### Searching crystals that contain yttrium for a wanted Debye temperature

Here we search 13 crystals that contain yttrium for one whose Debye temperature comes to 349.3 K within 20.0 K. Calculations with PET-MAD-S 1.6 in UPET are run for one candidate at a time.

For each candidate, the mean nearest-neighbour distance is known from previous calculations. These values are collected here.

```
candidate     structure  mean nearest-neighbour distance (Å)
YMg2             P6/mmm                                 3.13
Y2Al5N7            R-3m                                 2.12
YPt2        cubic Laves                                 2.86
LiY2Zn8In          Pmmm                                 2.66
Y2Zn8InAg          Pmmm                                 2.65
YScIn2N4           P3m1                                 2.15
Y3ScP4            Pm-3m                                 2.80
Y3ScGaInN6           Cm                                 2.24
Y3AlCdS7           P6_3                                 2.50
Y2AlN3            P-3m1                                 2.29
ThY3         Cu3Au type                                 3.58
YScAl4N6             Pm                                 1.98
YSc2F9             Cmmm                                 2.03
```

For crystals that contain yttrium, earlier results show that the mean nearest-neighbour distance and the Debye temperature mostly move in opposite directions, so that a larger mean nearest-neighbour distance goes with a lower Debye temperature. We used this trend to pick the next candidate. First we calculate YPt2, which gives 279.9 K. That lies below the target, so we move to LiY2Zn8In, which has a smaller mean nearest-neighbour distance of 2.66 Å. The calculation gives 298.0 K. A straight line through the last two results puts the target at a mean nearest-neighbour distance of about 2.09 Å. Of the candidates left, Y2Al5N7 comes nearest, with 2.12 Å, and it gives 824.1 K. From a linear estimate based on the last two results, a mean nearest-neighbour distance of about 2.61 Å should reach the target. The best match left is Y2Zn8InAg, at 2.65 Å, which gives 304.6 K. If the result changes linearly with the mean nearest-neighbour distance through the last two points, the target lies at about 2.60 Å. We therefore take Y3AlCdS7, whose mean nearest-neighbour distance of 2.50 Å is the closest left, and get 345.6 K. That matches the target of 349.3 K, and so this crystal is the one sought. The search took five runs in total.